**Finding a crystal among crystals that contain arsenic that has the wanted Young's modulus**

Which of these 12 crystals that contain arsenic has a Young's modulus of 68.0 GPa, within 3.0 GPa? The Young's modulus is calculated with PBE+D3(BJ) in CP2K 2026.2, one candidate at a time. Earlier calculations give the volume per atom of each candidate, listed below.

```
candidate        structure  volume per atom (Å³)
BAs            zinc blende                13.628
AlBSbAs                R3m                20.933
Al2GaInSb2As2         Fmm2                27.330
Sn2AsP              P4/mmm                22.692
AlGaSbAs                Pm                25.985
Ga3AsP2               Imm2                21.199
Al4SbAs3              Pmm2                24.299
AlAs           zinc blende                22.911
GaInSbAs               R3m                29.068
Al3Ga3Sb3As2P         P31m                25.385
MgTl2As2              R-3m                26.716
Al4AsP3               Amm2                20.898
```

The choice is guided by earlier results for crystals that contain arsenic, where the Young's modulus is mostly lower when the volume per atom is larger.

First up is Al4AsP3. Its Young's modulus comes out at 118.3 GPa. Too high. We move to a larger volume per atom and try Al4SbAs3 (24.299 Å³), which gives 95.5 GPa. From the last two results, a straight line suggests a volume per atom of roughly 28.401 Å³. We try GaInSbAs (29.068 Å³), the nearest remaining, and get 58.9 GPa. A linear estimate from the last two results points to a volume per atom of about 27.882 Å³. The closest remaining candidate is Al2GaInSb2As2, at 27.330 Å³, and it gives 78.6 GPa. No match this time. For the target (68.0 GPa), the results and the selection rule point to a volume per atom somewhere between 27.330 Å³ and 29.068 Å³, and none of the candidates left to try lies there. Closest so far: GaInSbAs, with 58.9 GPa.